Sought: a crystal among 11 films with (010) faces whose electron affinity is 3.92 eV, within 0.07 eV. The electron affinity is obtained with PBEsol in GPAW 26.7.0, for one candidate at a time.

Values of the mean nearest-neighbour distance from earlier calculations are given below for all candidates.

```
candidate	crystal structure	film	mean nearest-neighbour distance (Å)
AlIn3As2P2(010)	Cm	6.2 Å	2.48
GaInS3(010)	Cc	6.7 Å	2.34
NaNO2(010)	Imm2	10.8 Å	1.54
SiGeO4(010)	P2_1/c	8.7 Å	1.77
BaCl2(010)	Pnma	9.4 Å	3.01
ZrGeO4(010)	Cmmm	6.7 Å	1.91
CdAs(010)	–	8 Å, As at the surface	2.55
AlInP2(010)	Cm	6.0 Å	2.39
GeSnN2(010)	Ima2	11.5 Å	1.93
AlB3As2P2(010)	Cm	8.5 Å	2.03
Ge5Te4S(010)	Cm	4.1 Å	2.65
```

Earlier results for films with (010) faces show that those with a larger mean nearest-neighbour distance mostly have a smaller electron affinity. This was used to guide the choice of candidates.

For the first candidate, AlInP2(010), a value of 4.43 eV is found. With the result too high, CdAs(010) is taken next, as its mean nearest-neighbour distance of 2.55 Å is larger. It gives 3.97 eV. The target of 3.92 eV is matched within the tolerance by this crystal, and the search was closed after two runs.